# Determination of the biaxial strain in the (010) plane at which FeP (Pnma) attains a specified maximum atomic spin moment

A value of the biaxial strain in the (010) plane is sought for which FeP (Pnma) has a maximum atomic spin moment of 0.662 μB, within 0.007 μB. The maximum atomic spin moment is calculated with PBEsol using SIESTA. All crystal structures had first been relaxed with PBE before the values were calculated. No settings other than -3, -2, -1 and 0 % are available for runs.

The first run, at 0 %, gives 0.695 μB. At the outermost setting used in the first run, the value came out too high, which leaves only the settings on one side. Of these, -2 % is taken next and gives 0.624 μB. From a straight line through the two latest points, the target is expected at about -0.9 %. A run at -1 %, the nearest possible setting, gives 0.663 μB. Agreement with the target within the tolerance is reached, and the search is closed, three runs having been made.